Crystals of space group P6_3/mmc screened for a wanted effective hole mass

Among 11 crystals of space group P6_3/mmc, we looked for an effective hole mass of 0.78 mₑ, within 0.04 mₑ. The effective hole mass was computed with PBE in FLEUR MaX-R8.1 for one candidate at a time. The structures used here had been relaxed with PBEsol. The candidates and their minimum direct gap, taken from earlier calculations, are given below.

| candidate | minimum direct gap (eV) |
|---|---|
| YAlO3 | 4.054 |
| Li3Sb | 1.894 |
| LuAlO3 | 3.910 |
| GaInO3 | 1.835 |
| AlInS3 | 1.250 |
| Na3P | 0.491 |
| Hf2SN2 | 1.966 |
| Li3P | 2.114 |
| Li3N | 2.200 |
| CsInO2 | 2.208 |
| SrIn2P2 | 0.393 |

For crystals of space group P6_3/mmc, earlier results show that the effective hole mass is mostly larger where the minimum direct gap is larger. The search made use of this. The first candidate is Na3P. Its effective hole mass is 0.25 mₑ. The result falls short of the target. GaInO3, with its larger minimum direct gap of 1.835 eV, gives 1.62 mₑ. A straight line through the last two results puts the target at a minimum direct gap of about 1.011 eV. Of the remaining candidates, AlInS3 comes nearest (1.250 eV). It gives 0.81 mₑ. It is therefore the crystal we were looking for. The search took three runs.